For Sr2HfTiO6 (Pmm2), we seek the biaxial strain in the (001) plane giving a band gap of 2.687 eV, with a tolerance of 0.040 eV, from PBE calculations carried out in CP2K 2026.2. All structures used here were relaxed beforehand with r2SCAN. Calculations are available only at -3, -1.5, 0, +1.5 and +3 %.

The calculation at 0 %, the starting point, gives 2.260 eV.

The value is too low. One run cannot indicate the direction, so we add a second run at -3 %, which gives 2.673 eV. This result lies within the tolerance, which ends the search after two runs.